A search was made for the pressure at which the mean nearest-neighbour distance of TiAlBi2O6 (P4/mmm) equals 2.057 Å to within 0.002 Å, using MACE-MPA-0 as implemented in MACE 0.3.16. Only the settings 0, 3, 6 and 9 GPa can be examined, as the runs are restricted to these values.

The search begins at 0 GPa, where the value is 2.067 Å. It is known that pressure usually brings the atoms closer together. As the result so far was too high, the search continued with 6 GPa, yielding 2.045 Å. A straight line through the last two results reaches the target at about 2.7 GPa. The nearest available setting is 3 GPa, which gives 2.056 Å. That result falls within the tolerance, which brought the search to an end.